### Screening of crystals that contain scandium by effective electron mass

A search was made among 12 crystals that contain scandium for an effective electron mass of 0.95 mₑ, within 0.06 mₑ, with each candidate calculated in turn using mBJ in VASP. Structural relaxation had been carried out separately, with r2SCAN, prior to these calculations. For each candidate, the band gap obtained in earlier calculations is listed in the table that follows.

```
candidate,band gap (eV)
Sc4MnZnSe8 (F-43m),1.09
ScAl3Ga4N8 (Pm),3.82
Sc6Al3InN10 (Amm2),1.21
Sc4GaIn3N8 (Pm),2.16
ScAlGa2O6 (Cm),5.07
YScIn4N6 (Cm),2.37
LaY2Sc3O9 (Cm),4.53
KScTi2O6 (Fm-3m),1.66
Sc2SiGeO7 (Cm),5.77
Sc2InBN4 (P3m1),1.70
ScAl4GaIn2O12 (P1),4.27
LaSc5Al2O12 (Cm),4.97
```

For crystals that contain scandium, previous results indicated that the band gap and the effective electron mass mostly rose together, those with a larger band gap having a larger effective electron mass. This informed the selection. Starting with LaY2Sc3O9, the calculation gave 1.43 mₑ. As the value exceeded the target, the next candidate was ScAl3Ga4N8, whose band gap was smaller at 3.82 eV. The result was 0.31 mₑ. A linear estimate based on the last two results gave a band gap of about 4.23 eV. The candidate ScAl4GaIn2O12, with 4.27 eV, was closest and resulted in 0.46 mₑ. The search ended without a match. The results so far, together with the rule that guided the search, placed the band gap of the wanted crystal between 4.27 eV and 4.53 eV, but none of the untried candidates had a band gap in that range. The closest result was that of LaY2Sc3O9, at 1.43 mₑ.